### The strain normal to the plane of ZrO2 (P4_2/nmc) as a function of biaxial strain in the (110) plane

The aim is to find the biaxial strain in the (110) plane that brings the strain normal to the plane of ZrO2 (P4_2/nmc) to -0.4 %, to within 0.1 %. Calculations use PET-OMAD-S in UPET. Any run has to use one of -2, -1, +1 and +2 %.

At +2 %, the first result is -0.9 %. The value so far is too low. Since a crystal that is stretched in a plane usually gets thinner across it, the next run uses -1 %, which gives 0.4 %. Drawing a straight line through the last two points puts the target near +0.8 %. We run the closest available setting, +1 %, and get -0.4 %. Since this falls within the tolerance, no further run is needed.